This section seeks, among 12 crystals of four elements, one whose volume per atom is 23.8 Å³ within 0.8 Å³. Each candidate is calculated in turn with PBEsol in VASP. Each candidate's mean atomic mass is known in advance, as the following table shows.

\begin{tabular}{lrr}
\hline
candidate & structure & mean atomic mass (u) \\
\hline
Ga8As4P3N & R3m & 60 \\
NaLiSb2Se4 & Pmm2 & 74 \\
Al2GaBN4 & Cm & 24 \\
Ag2WGeSe6 & R3 & 95 \\
SnPb2TeSe2 & Immm & 136 \\
NbRu4MoC6 & P-6m2 & 55 \\
Mg3NiSi2O8 & Pmc2\_1 & 23 \\
Cs2CuBiCl6 & P4/mmm & 75 \\
LaScCO & R3m & 53 \\
Mn2Fe2Ni11Pd & Amm2 & 61 \\
Zn6Te3Se2S & Pm & 80 \\
Si3Ge2PbC2 & Pm & 58 \\
\hline
\end{tabular}

The choice of the next candidate draws on earlier results for crystals of four elements: there, a higher mean atomic mass mostly accompanies a larger volume per atom.

With Ga8As4P3N as the first candidate, the result is 20.1 Å³. The result is too low, so the next candidate should have a higher mean atomic mass: Cs2CuBiCl6, at 75 u, which gives 29.0 Å³. Linear estimation from the last two results gives a mean atomic mass of about 66 u. Of the remaining crystals, Mn2Fe2Ni11Pd, at 61 u, lies nearest, and it yields 11.0 Å³. Drawing a straight line through the last two results places the target near a mean atomic mass of 71 u. The closest remaining candidate is NaLiSb2Se4, with 74 u, which yields 24.0 Å³. This crystal is therefore the one that was sought.